This entry follows a search through 12 crystals that contain carbon for an electronic permittivity of 3.3, within 0.2. Each candidate is calculated in turn with r2SCAN, using the unnamed plane-wave code.

From earlier calculations, the candidates have the following values of minimum direct gap:

| candidate | minimum direct gap (eV) |
|---|---|
| Si4SnC5 (I-4) | 2.49 |
| Al4SeC2S (I-4) | 1.87 |
| CaMgC4 (Cmmm) | 2.98 |
| SiSnC2 (P3m1) | 2.62 |
| CO2 (P6_222) | 7.20 |
| CuSeCN (P6_3mc) | 2.16 |
| AuCSN (R3m) | 1.95 |
| CdCN2 (R-3m) | 2.79 |
| AgCSN (R3m) | 3.01 |
| KSrCO3F (P-6m2) | 4.72 |
| Mg2C3 (Pnnm) | 2.98 |
| GeC (zinc blende) | 3.75 |

Among crystals that contain carbon, a larger minimum direct gap has mostly gone with a lower electronic permittivity in earlier results, and the search uses that as a guide.

First up is GeC. Its electronic permittivity comes out at 7.5.

Too high. We move to a larger minimum direct gap and try CO2 (7.20 eV), which gives 3.2.

This is the crystal the search was after, found after two runs.